Calculations with PBE in VASP were run for FeNiPt2 (P4/mmm) to find the share of Ni replaced by Ag giving a density of 15.24 g/cm³, within 0.01 g/cm³. Runs could be carried out only at 0, 33.3, 66.7 and 100 %.

We started at 100 %, which gave 14.95 g/cm³.

The opening run sat at one end of the range of settings, and its result was too low. That left settings on one side only, and the run at 33.3 % that followed gave 15.11 g/cm³.

The result improved but still missed the target, so the search moved further, to 0 %, giving 15.24 g/cm³.

The value fell within the tolerance around the target of 15.24 g/cm³, which ended the search.